Task: find the biaxial strain in the (0001) plane at which the volume per atom of VAl3O6 (R3) reaches 9.43 Å³, within 0.03 Å³. Calculations with PBE in VASP 6.6.1 answer this. The available settings are -2, -1, 0, +1 and +2 %, and nothing in between can be run.

At 0 %, the first result is 9.17 Å³. Because stretching a crystal usually gives it more volume, a value that is too low calls for a move toward +2 %. There the result is 9.43 Å³. That is within the tolerance of the target, so the search ends.